**Finding a crystal with a wanted formation energy among crystals that contain lead**

This search goes through 10 crystals that contain lead to find one with a formation energy of -1.035 eV/atom, within 0.090 eV/atom. The formation energy is calculated with PBE in Quantum ESPRESSO, one candidate at a time.

Before we start, let's look at the volume per atom of each candidate, as found in earlier calculations.

\begin{tabular}{lrr}
\hline
candidate & structure & volume per atom (Å³) \\
\hline
Cu2PbP2Cl2 & Fmm2 & 23.5 \\
Pb6TeSe4S & P-6m2 & 37.2 \\
ScVPb2O6 & P4/mmm & 12.9 \\
FePbO2 & P4/mmm & 14.3 \\
Ba2TiPbO6 & Fm-3m & 14.6 \\
SnPb & rock salt & 31.8 \\
HfTiPb2O6 & Fm-3m & 13.4 \\
Ba2PbO4 & Pbam & 18.5 \\
AlAu2PbO4 & P-6m2 & 14.2 \\
PbSbO3 & cubic perovskite & 15.1 \\
\hline
\end{tabular}

Here a trend helps: among crystals that contain lead, a larger volume per atom mostly goes with a higher formation energy, according to earlier results. This guides which candidate to try next.

First on the list is Cu2PbP2Cl2, which gives a formation energy of -0.250 eV/atom. The value lies above the target. A crystal with a smaller volume per atom is therefore next: PbSbO3, whose volume per atom is 15.1 Å³. It gives -1.085 eV/atom. That value is close enough to the target of -1.035 eV/atom, and this crystal is the one the search was after. It took two runs.